The aim is to find the biaxial strain in the (001) plane at which Al8Ga2Sb5AsP4 (C2) has a mean nearest-neighbour distance of 2.473 Å, to within 0.001 Å. Each run uses r2SCAN in VASP. Calculations are available only at -1, 0, +1 and +2 %.

Starting at 0 %, the calculation returns 2.482 Å.

The value so far is too high. Since stretching a crystal usually moves its atoms apart, the next setting is -1 %. It gives 2.473 Å. This meets the tolerance. The search is complete.